# Setting the biaxial strain in the (0001) plane for a target volume per atom in GdH3O3 (P6_3/m)

The task is to find the biaxial strain in the (0001) plane at which GdH3O3 (P6_3/m) has a volume per atom of 9.33 Å³, within 0.01 Å³. Calculations with MACE-MPA-0, run in MACE, provide the answer. The available runs cover -1, -0.5, 0, +0.5 and +1 % and nothing in between.

The search opens at 0 %, where the result is 9.21 Å³. So far the result is too low, and stretching a crystal usually gives it more volume. That points the search toward +0.5 %, where the value becomes 9.27 Å³. A linear estimate based on the last two runs lands at about +1.00 %, so the next run uses +1 %, the nearest available setting. It gives 9.33 Å³. The value meets the target of 9.33 Å³ within the tolerance. The search is complete after three runs.